Using TM in VASP 6.6.1, candidates among 13 crystals of three elements are calculated one by one until one has a formation energy within 0.0900 eV/atom of −2.1702 eV/atom.

The table gives the known mean atomic mass of the candidates:

\begin{tabular}{lrr}
\hline
candidate & structure & mean atomic mass (u) \\
\hline
Sr3Ga2S6 & I4/mmm & 54 \\
ZnGeAs2 & I-42d & 72 \\
MgAgSb & half-Heusler & 85 \\
Ta5Nb3N8 & Amm2 & 81 \\
Sr3Ga2Se6 & I4/mmm & 80 \\
TiTaSi4 & Amm2 & 57 \\
InNiBi & half-Heusler & 127 \\
Hf2N2O & I4/mmm & 80 \\
Al2AsP & R3m & 40 \\
Mo6Si2Ge & P-62m & 78 \\
ScSiO & R-3m & 30 \\
Sr3Ga2O6 & I4/mmm & 45 \\
Fe2RuSn & F-43m & 83 \\
\hline
\end{tabular}

Since earlier results for crystals of three elements mostly pair a higher mean atomic mass with a higher formation energy, this trend directs the search.

First comes Ta5Nb3N8. Its formation energy is −1.2142 eV/atom. Since the value is too high, the search moves to a lower mean atomic mass. The choice is Sr3Ga2S6 (54 u), which gives −1.4868 eV/atom. To bring the value down, ScSiO is taken next, since its mean atomic mass is lower (30 u). The result is −2.1513 eV/atom. The search therefore ends here, after three runs, with the crystal that reaches −2.1702 eV/atom.